Which of 11 crystals of space group Cm that contain phosphorus has an estimated Vickers hardness of 5.5 GPa, within 0.1 GPa? The estimated Vickers hardness is calculated for one candidate at a time with GFN1-xTB in tblite 0.8.0.

The table below lists the volume per atom of every candidate, taken from earlier calculations.

```
candidate      volume per atom (Å³)
Al7Ga2As6P3                   21.83
B6AsP5                        12.15
AlGa4As3P2                    22.94
AlGa2In2AsP4                  23.47
In5AsP4                       26.86
Ga3In3AsP5                    24.19
Al4In4P7N                     22.62
Al2Ga4SbAs2P3                 23.26
Al7AsP6                       21.46
Al3Ga5As4P4                   22.46
AlGa3InAsP4                   22.82
```

For crystals of space group Cm that contain phosphorus, earlier results suggest that the estimated Vickers hardness is mostly lower where the volume per atom is larger. The choice of candidates follows this trend.

The first candidate is AlGa2In2AsP4, with an estimated Vickers hardness of 4.8 GPa. The value falls short of the target. Next is AlGa4As3P2, which has a smaller volume per atom (22.94 Å³), and it gives 4.9 GPa. To bring the value up, a crystal with a smaller volume per atom is chosen: Al3Ga5As4P4, at 22.46 Å³. It gives 4.9 GPa. That is too low, so a crystal with a smaller volume per atom comes next: Al7Ga2As6P3, whose volume per atom is 21.83 Å³. It gives 4.6 GPa. Contrary to the rule of thumb, Al7Ga2As6P3 took the value further from the target. The volume per atom is evidently not the only factor, and the search goes on. To bring the value up, a crystal with a smaller volume per atom is chosen: Al7AsP6, at 21.46 Å³. It gives 5.5 GPa. Since the value is within the tolerance, this crystal is the answer, and no further crystals need to be checked.